# Finding the pressure that gives Zr2TiO6 (Immm) the wanted density

For Zr2TiO6 (Immm), we search for the pressure that gives a density of 5.978 g/cm³, within 0.010 g/cm³. Each run uses LDA in VASP 6.6.1. The workflow accepts only 0, 2.5, 5, 7.5 and 10 GPa as settings, so the answer has to come from this list.

We start at 10 GPa and get 6.189 g/cm³. The current value is too high. Physics tells us that pressure raises the density. On that basis we pick 7.5 GPa next and get 6.139 g/cm³. A straight line through the last two runs reaches the target at about −0.6 GPa. The nearest available setting is 0 GPa, which gives 5.982 g/cm³. With this result inside the tolerance, the search is complete.